### Adjusting thickness of a film with (110) faces to reach a target density of states near the Fermi level for Fe (bcc)

Using PBEsol in FLEUR MaX-R8.1, I search for the thickness of a film with (110) faces that gives Fe (bcc) a density of states near the Fermi level of 1.19 states/eV per atom, with a tolerance of 0.01 states/eV per atom. Before these calculations, I relaxed the crystal structures with PBE. Runs are possible at 4, 10, 16 and 22 Å, and at no settings outside this list.

My first run is at 22 Å and gives 1.04 states/eV per atom.

Run one was made at the extreme setting and fell short of the target. With the remaining settings all on one side, 16 Å came next. Its result was 1.06 states/eV per atom.

Moving the same way again, I run at 10 Å, since the last step did not go far enough. The result is 1.19 states/eV per atom.

This result is close enough to the target of 1.19 states/eV per atom, and I end the search after three runs.